The task is to pick out, from 13 crystals that contain gallium, a crystal whose band gap is 0.9 eV within 0.2 eV. Candidates are run one after another with evGW0@r2SCAN in VASP 6.6.1. Geometries: taken from a prior relaxation with r2SCAN. Each candidate's mean atomic mass, known beforehand, is listed below.

| candidate | mean atomic mass (u) |
|---|---|
| AlGa2In2P5 (R3m) | 55 |
| AlGa3O6 (R3) | 33 |
| AlGa2In2As5 (R3m) | 77 |
| GaInCdO4 (R3m) | 52 |
| GaBP2 (P3m1) | 36 |
| GaIn2AsP2 (Cm) | 73 |
| GaInAg2S4 (I-42m) | 66 |
| YGaN2 (R-3m) | 47 |
| InGaZnO4 (R3m) | 45 |
| ScGaAg2S4 (I-42m) | 57 |
| Ga3SbAsP (Cm) | 73 |
| Mg2Al3GaO8 (Cm) | 23 |
| AlGa4In3N8 (Pm) | 48 |

Guide for the search: among crystals that contain gallium, the mean atomic mass and the band gap have mostly moved in opposite directions in earlier results, a higher mean atomic mass going with a smaller band gap.

1. The first crystal calculated is GaInCdO4, giving 2.0 eV.
2. That is above the target. Moved to a higher mean atomic mass with GaInAg2S4, at 66 u. Result: 1.6 eV.
3. Since the last result is too high, tried GaIn2AsP2 (a higher mean atomic mass, 73 u) and got 1.3 eV.
4. Result above target. Next candidate AlGa2In2As5, whose mean atomic mass of 77 u is higher. It gives 0.9 eV.

This crystal meets the target of 0.9 eV. Search ended after four runs.